Target: a minimum direct gap of 0.48 eV, within 0.10 eV, among 10 crystals of space group R3. Each candidate is calculated in turn with PW91 in GPAW 26.7.0. The crystal structures were relaxed beforehand with PBEsol. The table lists the known mean atomic mass of every candidate.

```
candidate	mean atomic mass (u)
ZnSi2GeO6	29.0
Li2TaNbO6	38.4
Li2NbBiO6	41.2
Sc2GaInO6	37.0
Li2TaPO6	32.2
AlGaIn2O6	42.2
Y2ScBiO6	52.8
Y3ScO6	40.8
Sc2GaInSe6	74.8
Sc2GaInS6	46.7
```

Earlier results for crystals of space group R3 show that those with a higher mean atomic mass mostly have a smaller minimum direct gap, which guides the choice. The minimum direct gap of Sc2GaInS6, the first candidate, comes out as 1.10 eV. To lower the result, Y2ScBiO6 is chosen for its higher mean atomic mass of 52.8 u. It gives 3.24 eV. The result for Y2ScBiO6 runs against the rule of thumb and away from the target, showing that more than the mean atomic mass counts. The search goes on. Since the value exceeds the target, Sc2GaInSe6 follows, with a higher mean atomic mass (74.8 u) and a result of 0.50 eV. This is within tolerance of the target, 0.48 eV, so this crystal is the one sought. The search took three runs.